**Finding the biaxial strain in the (001) plane for a target strain normal to the plane in SrS (rock salt)**

We look for the biaxial strain in the (001) plane at which SrS (rock salt) has a strain normal to the plane of 0.5 %. A deviation of up to 0.1 % is accepted. The calculations use PBEsol in Quantum ESPRESSO 7.5. Runs can be carried out at -1.5, -0.75, +0.75 and +1.5 % and at no other settings.

We begin with a run at +0.75 %. This gives -0.2 %. At this point the value is too low. The relevant fact is that a crystal that is stretched in a plane usually gets thinner across it. This points to -1.5 % as the next setting. The run gives 0.5 %. This value is close enough to 0.5 %. The search ends after two runs.